## Screening films with (11-20) faces for a given ionisation energy

Which of 12 films with (11-20) faces has an ionisation energy of 5.4 eV, within 0.1 eV? The ionisation energy is calculated for one candidate at a time, with PBEsol in GPAW. The following table shows the band gap for each candidate, taken from earlier calculations.

```
candidate        crystal structure    film  band gap (eV)
SiGe2C(11-20)                 P3m1   8.8 Å          0.000
ZnTe(11-20)               wurtzite   6.4 Å          1.928
Zn2HgTe3(11-20)               P3m1   6.6 Å          1.388
GeS(11-20)                     R3m  16.9 Å          0.557
NaAgBrCl(11-20)                R3m   4.1 Å          2.690
InBiTe2(11-20)                R-3m   9.0 Å          0.180
InCuO2(11-20)                 P3m1   3.4 Å          0.848
In2SbP(11-20)                  R3m   8.8 Å          0.918
InAuTe2(11-20)                P3m1   6.8 Å          0.606
LuCuIN(11-20)                 P3m1   3.7 Å          1.754
Mg2AsCl(11-20)                 R3m   6.5 Å          0.650
InTlS2(11-20)             P6_3/mmc   9.6 Å          0.663
```

The search was guided by earlier results for films with (11-20) faces. In these, the ionisation energy is mostly higher where the band gap is larger.

InTlS2(11-20) is calculated first. Its ionisation energy comes out as 4.7 eV. This is too low. A crystal with a larger band gap is next. This is ZnTe(11-20), with a band gap of 1.928 eV. It gives 5.5 eV. This crystal is therefore the one sought.